We look for the biaxial strain in the (0001) plane at which GaBiO3 (R3c) has a mean nearest-neighbour distance of 2.0034 Å, within 0.0007 Å. The runs use PET-OMAD-S in UPET. Calculations exist for -2.25, -1.5, -0.75 and 0 % and for no other settings.

First run: 0 %, giving 2.0136 Å. Because stretching a crystal usually moves its atoms apart, a result that is too high calls for a move toward -0.75 %. That run gives 2.0085 Å. A linear estimate from the last two runs points to about -1.50 %. We run the nearest setting, -1.5 %, and get 2.0036 Å. This lies within the tolerance of the target. The search took three runs.